Suppose we need the mean nearest-neighbour distance of HfO2 (P4_2/nmc) to be 2.0581 Å, to within 0.0003 Å. At which thickness of a film with (101) faces does that happen? Calculations with r2SCAN in the unnamed code can tell us. Keep in mind that runs can only be done at the following settings: 5.8, 8.8, 11.7 and 14.6 Å.

Starting at 11.7 Å, the result is 2.0587 Å. Too high so far. One run is not enough to tell the direction, so the next calculation is at 8.8 Å, giving 2.0592 Å.

This step went in the wrong direction. Turning around, we run at 14.6 Å and get 2.0580 Å. This result is close enough to the target of 2.0581 Å, and the search stops here after three runs.